This search looks for the share of Ti replaced by Sn at which the density of TiO2 (P6_3/mmc) equals 1.8 g/cm³, to within 0.1 g/cm³. All runs are done with PBEsol in VASP. The search is limited to the settings 0, 25, 50, 75 and 100 %, since runs are possible there and nowhere else.

The first run, at 50 %, gives 2.4 g/cm³. The result is too high, but a single run does not show the direction. The next run, at 75 %, gives 2.7 g/cm³. A linear estimate from the last two runs points to about 0 %. The closest setting on offer is 0 %. It gives 1.8 g/cm³. That meets the target within the tolerance, so the search finishes with three runs.